At what biaxial strain in the (0001) plane does the mean nearest-neighbour distance of HfNCl (R-3m) come to 2.3308 Å? A result within 0.0010 Å is accepted, and each run is made with optB88-vdW in CP2K 2026.2. It is assumed that runs are possible at 0, +0.5, +1 and +1.5 % and at no other settings.

The search is begun at 0 %, where 2.3206 Å is found.

It is known that stretching a crystal usually moves its atoms apart. With the current value too low, the setting is therefore moved to +1 %, and 2.3348 Å is obtained.

From a linear estimate based on the last two results, the target should be reached near +0.72 %. The run is therefore made at +0.5 %, the closest setting available, and 2.3277 Å is obtained.

Between +0.5 % and +1 %, which are neighbours among the available settings, the result passes through 2.3308 Å. Neither value is within the tolerance, however. The setting +0.5 % comes closest, giving 2.3277 Å. If a straight line is drawn between the two results, the target is met at about +0.72 %.